**Determination of the strain along [001] under uniaxial stress giving a set volume per atom for HfO2 (P4_2/nmc)**

Question: at which strain along [001] under uniaxial stress does the volume per atom of HfO2 (P4_2/nmc) reach 11.299 Å³, within 0.020 Å³? Answered by calculations with PBE in VASP. Given: calculations can be carried out at -2, -1, 0, +1 and +2 % and at no intermediate or further setting.

First result, at −1 %, is 11.119 Å³. The value so far is too low. Since stretching a crystal usually gives it more volume, the next setting is 0 %, on the side this indicates. It gives 11.207 Å³. The linear estimate is about +1.0 %, and the nearest setting available is +1 %. It gives 11.300 Å³. The result lies within the tolerance around the target 11.299 Å³. The search stops after three runs.

All runs described above are listed below in the order in which they were made.

| strain (%) | volume per atom (Å³) |
|---|---|
| −1 | 11.119 |
| 0 | 11.207 |
| 1 | 11.300 |